Among 14 crystals of three elements, a band gap of 4.252 eV (tolerance 0.200 eV) is sought. Each candidate is calculated in turn with WC using Quantum ESPRESSO.

Known values of mean atomic mass for the candidates:

```
candidate                  mean atomic mass (u)
MgScAg2 (Heusler)                         71.25
PbTiO3 (cubic perovskite)                 60.61
ScGe4Sn3 (Pm-3m)                          86.45
PdIrGe (P4/nmm)                          123.76
GaAlP2 (P3m1)                             39.66
Na2MoO4 (spinel)                          29.42
HgPbSe2 (P3m1)                           141.43
SrMg2Sb2 (P-3m1)                          75.95
Sc2ZnPd (Heusler)                         65.43
LiBiO3 (R-3c)                             52.78
SiC2N4 (Pn-3m)                            15.45
LaCuO3 (cubic perovskite)                 50.09
ZrSeO (half-Heusler)                      62.06
AlCu2Ag (P-3m1)                           65.49
```

Among crystals of three elements, a higher mean atomic mass mostly goes with a smaller band gap, according to earlier results. The search uses this. First calculated: Sc2ZnPd, at 0.000 eV. Since the value is below the target, a candidate with a lower mean atomic mass follows: SiC2N4, at 15.45 u. Result: 4.212 eV. This crystal meets the criterion, so no further candidates are checked.